**Crystals that contain scandium: a search on formation energy**

We look for a crystal among 11 crystals that contain scandium with a formation energy of -2.458 eV/atom. A deviation of up to 0.100 eV/atom is accepted. Each candidate is calculated separately with MACE at the MACE-MPA-0 level. Earlier calculations cover the volume per atom of each candidate. The values are collected in this table.

| candidate | structure | volume per atom (Å³) |
|---|---|---|
| Sr2ScNbO6 | Amm2 | 14.0 |
| MgSc2ZrO6 | P2_1/c | 11.4 |
| Y2ScAlO6 | P4/mmm | 11.6 |
| ScPbSe2I | I-4m2 | 35.7 |
| RbScCuN2 | P-4m2 | 19.3 |
| Mg3Sc | Imm2 | 23.4 |
| YScAl2O6 | P3m1 | 10.9 |
| CuScO2 | P6_3/mmc | 13.1 |
| Sc2CdO4 | R3m | 13.9 |
| ScBiO3 | P-3m1 | 13.7 |
| GdScO3 | P3m1 | 13.0 |

Earlier results for crystals that contain scandium show a trend. Those with a larger volume per atom mostly have a higher formation energy. We use this to guide the choice. We start with Mg3Sc. The result is 0.011 eV/atom. Too high. We move to a smaller volume per atom and try YScAl2O6 (10.9 Å³). The result is -3.029 eV/atom. Drawing a straight line through the last two results gives a volume per atom of about 13.2 Å³. We pick CuScO2, whose volume per atom of 13.1 Å³ is closest. It gives -2.512 eV/atom. This crystal meets the target of -2.458 eV/atom within the tolerance. We stop here, after three runs.